Pressure as a means to set the mean nearest-neighbour distance of Si3GeO8 (P3)

This section finds the pressure at which Si3GeO8 (P3) has a mean nearest-neighbour distance of 1.612 Å, within 0.001 Å. The runs use r2SCAN+D3(BJ) in VASP. Runs are available only at 0, 1.5, 3 and 6 GPa.

The search starts at 0 GPa. This gives 1.618 Å.
The next run uses 1.5 GPa and gives 1.615 Å. This choice follows from the last result, which was too high, and from the fact that pressure usually brings the atoms closer together.
A straight line through the last two points crosses the target at about 3.0 GPa. The run at 3 GPa, the nearest setting, gives 1.612 Å.
This meets the target of 1.612 Å within the tolerance. The search is complete.